We want to find the biaxial strain in the (0001) plane at which NbN (NiAs type) has a Fermi velocity of 4.61 ×10⁵ m/s, give or take 0.01 ×10⁵ m/s. The runs use PBE in VASP. Keep in mind that calculations can be run only at -0.8, 0, +0.8 and +1.6 %, so the answer has to be one of these settings.

The search begins at 0 %, with a result of 4.50 ×10⁵ m/s.

Since the result is too low and the direction is not yet known, a second run follows at +1.6 %, giving 4.63 ×10⁵ m/s.

The target lies between the results at 0 % and +1.6 %, so we try +0.8 %, which lies between them. It gives 4.57 ×10⁵ m/s.

This search finds no suitable setting. The results for +0.8 % and +1.6 % lie on opposite sides of 4.61 ×10⁵ m/s, and neither is within the tolerance. The nearer is +1.6 %, at 4.63 ×10⁵ m/s. If the result changes linearly between them, the target corresponds to about +1.33 %.